# Which of the crystals that contain zinc has the wanted effective hole mass

This section searches 11 crystals that contain zinc for an effective hole mass of 2.291 mₑ, with a tolerance of 0.100 mₑ. The calculations use LDA in VASP and proceed candidate by candidate. A separate relaxation with r2SCAN supplied the crystal structures. For each candidate, the band gap is already known from previous calculations. The table below shows these values.

| candidate | band gap (eV) |
|---|---|
| Zn3SiGe2C3S3 (P31c) | 1.37 |
| Zn5TeSe3S (Imm2) | 0.87 |
| ZnCd2Te3 (Pm) | 0.53 |
| Zn8Te7Se (Pmm2) | 0.84 |
| ZnSiN2 (R3m) | 0.85 |
| Zn2SiSnO6 (R3) | 2.17 |
| HfZn2SiO6 (R3) | 3.44 |
| ZnCd7Se8 (P3m1) | 0.35 |
| Ba2ZnGe2O7 (P-42_1m) | 3.12 |
| ZnCO3 (R-3c) | 3.57 |
| Zn3HgS4 (P3m1) | 0.66 |

Earlier work on crystals that contain zinc shows a common tendency. Those with the larger band gap mostly also have the larger effective hole mass. The next candidate is chosen with this in mind.

A first calculation for ZnCd7Se8 gives an effective hole mass of 0.127 mₑ. This is too low, so a crystal with a larger band gap comes next. It is Zn2SiSnO6, with a band gap of 2.17 eV, and it gives 2.348 mₑ. The tolerance is satisfied. The search ends with this crystal.